The task is to find which of 12 crystals of space group I4_1/amd reaches a formation energy of −0.809 eV/atom ±0.090 eV/atom. Candidates are run one by one with SevenNet-0 in SevenNet.

Each candidate's volume per atom, from earlier calculations:

\begin{tabular}{lr}
\hline
candidate & volume per atom (Å³) \\
\hline
HfO2 & 14.2 \\
NdAgO2 & 16.1 \\
TiO2 & 11.7 \\
LuAsS4 & 24.6 \\
TiS2 & 19.7 \\
LuVSe4 & 27.2 \\
CaMnSe2 & 23.2 \\
MnPbSe2 & 24.7 \\
TiSe2 & 23.0 \\
MgZnO2 & 9.9 \\
LuAgO2 & 13.8 \\
MgZnF4 & 10.6 \\
\hline
\end{tabular}

For crystals of space group I4_1/amd, previous calculations show volume per atom and formation energy mostly rising together: a larger volume per atom, a higher formation energy. The choice follows from that. Starting with LuAgO2: −2.239 eV/atom. As the value fell short of the target, TiSe2, whose volume per atom is larger at 23.0 Å³, was calculated next and gave −1.004 eV/atom. A straight line through the last two results puts the target at a volume per atom of about 24.5 Å³. Closest among those left is LuAsS4 (24.6 Å³), which gives −0.747 eV/atom. This crystal fits, so the search stops.